### Finding the pressure that gives AlB3N4 (Pmm2) the wanted minimum direct gap

Task: find the pressure at which the minimum direct gap of AlB3N4 (Pmm2) reaches 2.71 eV, within 0.01 eV. Each trial is a PBE+D3(BJ) calculation in GPAW 26.7.0. For this exercise, the available settings are limited to 0, 1, 2, 3 and 4 GPa.

Starting at 1 GPa, the result is 2.75 eV.
At this point the result is too high, but one run cannot show the direction. A second run at 2 GPa yields 2.71 eV.
With this, the result is within the tolerance and we stop after two runs.